### The electronic permittivity of crystals of three elements and the search for a match

The search covers 14 crystals of three elements. The goal is an electronic permittivity of 2.5, within 0.3. One by one, candidates get an r2SCAN+D3(BJ)-ATM calculation in the unnamed plane-wave code.

The minimum direct gap of every candidate is already known from earlier calculations. Here they are.

| candidate | minimum direct gap (eV) |
|---|---|
| CsMgF3 (cubic perovskite) | 8.06 |
| WTeSe (P6_3mc) | 1.39 |
| Cs2SiF6 (Fm-3m) | 8.18 |
| ZnCO3 (R-3c) | 5.35 |
| ZnSnO3 (R3c) | 2.05 |
| CaTiO3 (P4mm) | 3.29 |
| Mg3ZnTe4 (P-43m) | 2.46 |
| ZnGa2O4 (spinel) | 3.46 |
| MgZn3Se4 (P3m1) | 2.11 |
| SiSeS (P3m1) | 1.80 |
| Zn3CdS4 (P-43m) | 2.34 |
| VCu3S4 (P-43m) | 1.55 |
| Ca4Bi2O (I4/mmm) | 1.46 |
| ZnGeO3 (R-3) | 3.41 |

The choice follows a trend seen in earlier results for crystals of three elements. In these crystals, the electronic permittivity mostly falls as the minimum direct gap rises. A larger minimum direct gap usually means a lower electronic permittivity. We start with SiSeS. The result is 7.2. The result is above the target. We turn to a crystal with a larger minimum direct gap: ZnCO3, at 5.35 eV. Its result is 3.2. Too high. CsMgF3 has a larger minimum direct gap, namely 8.06 eV, so it comes next. It gives 2.4. That matches the target of 2.5. The search ends here, after three runs.